# Tuning the density of Al6CoRhRu4 (P4mm) through the biaxial strain in the (001) plane

For Al6CoRhRu4 (P4mm), we look for the biaxial strain in the (001) plane that brings the density to 7.41 g/cm³, allowing a tolerance of 0.01 g/cm³. Each run is a PBE calculation in SIESTA. Only the following settings can be computed: 0, +0.75, +1.5 and +2.25 %.

Our starting point is +0.75 %. There the result is 7.48 g/cm³. We know that stretching a crystal usually lowers its density. With the current value too high, this points to +2.25 % as the next setting, and the run there gives 7.34 g/cm³. If we draw a straight line through the last two results, it meets the target near +1.50 %. We therefore run at +1.5 %, the closest available setting, and obtain 7.41 g/cm³. Since this falls within the tolerance, the search ends after three runs.